## A target minimum direct gap among crystals that contain carbon

Which of 10 crystals that contain carbon reaches a minimum direct gap of 1.3 eV, within 0.1 eV, is settled by calculation. With LDA in Quantum ESPRESSO, the candidates are treated one at a time.

Earlier calculations give the volume per atom of every candidate. These values are collected in the following table.

```
candidate        volume per atom (Å³)
TiGeC2 (P6_3mc)                  12.2
MgC2 (rutile)                    12.2
Ti3SnC4 (P-43m)                  13.3
GeSiC2 (P-6m2)                   14.3
Li2CN2 (I4/mmm)                  11.0
Na2PdC2 (P-3m1)                  17.0
SnC (P6_3mc)                     15.6
ZrSiC2 (R3m)                     12.9
Si3SnC4 (P3m1)                   11.4
Sn2CO2 (I-4m2)                   13.8
```

Within crystals that contain carbon, earlier results show a larger volume per atom mostly paired with a smaller minimum direct gap, and this is what guides the choice here.

The first candidate is Si3SnC4, whose minimum direct gap comes out as 2.6 eV. Since the value is too high, the next candidate is Sn2CO2, with a larger volume per atom of 13.8 Å³. Its result is 0.3 eV. A straight line through the last two points meets the target at a volume per atom of about 12.8 Å³. The nearest candidate left, ZrSiC2 with 12.9 Å³, gives 0.9 eV. Since the value is too low, the next candidate is TiGeC2, with a smaller volume per atom of 12.2 Å³. Its result is 1.2 eV. This crystal is therefore the one we were looking for.